**Finding the number of layers that gives SnSeS (P3m1) a target mean nearest-neighbour distance**

The task is to find the number of layers at which SnSeS (P3m1) has a mean nearest-neighbour distance of 2.6193 Å, to within 0.0004 Å. The calculations use LDA in VASP. Our choice is restricted to 1, 2, 3 and 5 layers, because these are the only settings at which a run can be done.

Our first calculation is at 1 layer. It gives 2.6125 Å.

With the first run at one end of the range giving too low a value, the search can only continue toward the other end. The next step is 3 layers, which yields 2.6193 Å.

The target is met at 3 layers, where the result is 2.6193 Å. In all we needed two runs.